**Screening of crystals that contain tellurium by effective electron mass**

A crystal with an effective electron mass of 0.642 mₑ, to within 0.020 mₑ, is to be found among 12 crystals that contain tellurium. Each candidate is calculated in turn with r2SCAN+D3(BJ) in VASP 6.6.1. For each candidate, the minimum direct gap had already been calculated. These values are collected in the table below.

\begin{tabular}{lr}
\hline
candidate & minimum direct gap (eV) \\
\hline
Al8Te2Se3S3 (Cm) & 1.57 \\
Sc3SbTe4Se2 (Pm) & 0.83 \\
InSiTe3 (P-31m) & 0.96 \\
BiTeI (P3m1) & 1.53 \\
Mo2TeSe2S (Cm) & 0.79 \\
Sb2TeSe2 (R-3m) & 0.58 \\
Bi6Te3Se4S2 (Cm) & 1.18 \\
BiSb3Te2Se4 (Pm) & 0.68 \\
Mo4Te6SeS (Pm) & 0.71 \\
Hg2TeO3 (Pma2) & 2.72 \\
Bi2As4Te8Se (Cm) & 0.50 \\
ZnSnTeSe (P-6m2) & 0.73 \\
\hline
\end{tabular}

A trend known from earlier results for crystals that contain tellurium was used: a larger minimum direct gap mostly goes with a larger effective electron mass.

The calculation for the first candidate, InSiTe3, yields 0.276 mₑ. The last value lies below the target. Moving to a larger minimum direct gap, BiTeI (1.53 eV) is calculated, and 0.341 mₑ is obtained. A crystal with a larger minimum direct gap is required, as the last value is too low. Hg2TeO3, whose minimum direct gap is 2.72 eV, yields 0.654 mₑ. The target of 0.642 mₑ is matched within the tolerance by this crystal, and the search was closed after three runs.